# Finding the pressure that gives PbTe (rock salt) a chosen mean nearest-neighbour distance

Here the task is to find the pressure that brings the mean nearest-neighbour distance of PbTe (rock salt) to 3.2456 Å, with a tolerance of 0.0020 Å. The runs are done with PET-OMat-S in UPET 0.3.1. I can only run the calculation at 0, 0.5, 1 and 1.5 GPa, so I will restrict the search to these settings.

To start, I take 0 GPa and get 3.2863 Å.

Since the value is too high and pressure usually brings the atoms closer together, I shift to 0.5 GPa. The result there is 3.2717 Å.

A straight line through the last two runs reaches the target at about 1.39 GPa. The nearest setting available is 1.5 GPa, which gives 3.2448 Å.

This is near enough to 3.2456 Å, and the search is finished.